## Shear strain between [110] and [001] needed for a chosen mean nearest-neighbour distance in Y3SiBrN4 (P-43m)

The aim here is to find the shear strain between [110] and [001] at which Y3SiBrN4 (P-43m) has a mean nearest-neighbour distance of 2.0950 Å, give or take 0.0010 Å. Each run uses PET-MAD-S 1.6 in UPET 0.3.1. The available settings are limited to 0, +1.5, +3 and +4.5 %.

The search opens with a run at 0 %. The result is 2.1223 Å.

Run one used an extreme setting, and its value was too high. That leaves settings on one side only, and +3 % comes next, giving 2.1037 Å.

Using a straight line through the two latest runs, the estimate is about +4.4 %. The nearest setting available is +4.5 %. Result: 2.0955 Å.

This is close enough to 2.0950 Å, and the search ends.

For reference, the runs described so far are collected below in the order in which they were made.

```
strain (%)	mean nearest-neighbour distance (Å)
0	2.1223
3	2.1037
4.5	2.0955
```